# Strain along [100] under uniaxial stress as a handle on the transverse strain of Zn2SeS (Cm)

What we want is the strain along [100] under uniaxial stress at which Zn2SeS (Cm) has a transverse strain of 0.13 %, give or take 0.03 %. To find it, we run r2SCAN calculations in VASP 6.6.1. Here the choice is fixed in advance: a run is possible at -1, -0.5, +0.5 and +1 % and at no other setting.

We start at -1 % and get 0.30 %. So far the result is too high. We know that a crystal that is stretched in one direction usually shrinks across it. That points us to +0.5 %, which comes out at -0.15 %.

A straight line through the last two runs hits the target at about -0.43 %. The nearest available setting is -0.5 %, and there we get 0.15 %. That is within the tolerance, so we stop.